This search looks for the biaxial strain in the (001) plane that brings the in-plane stress of AlRu (CsCl type) to -4.7 GPa (tolerance 0.9 GPa). Calculations use r2SCAN in VASP 6.6.1. The available settings are limited to -2.4, -1.2, +1.2 and +2.4 %, and the answer must be sought among these.

First run at +1.2 %: 4.2 GPa. -2.4 % is the next setting to try, since the current value is too high and more stretching needs more tensile stress. It comes out at -9.7 GPa.

Going by a linear estimate, about -1.1 %. The nearest setting is -1.2 %, giving -4.7 GPa. This falls within the tolerance of the target, and the search ends after three runs.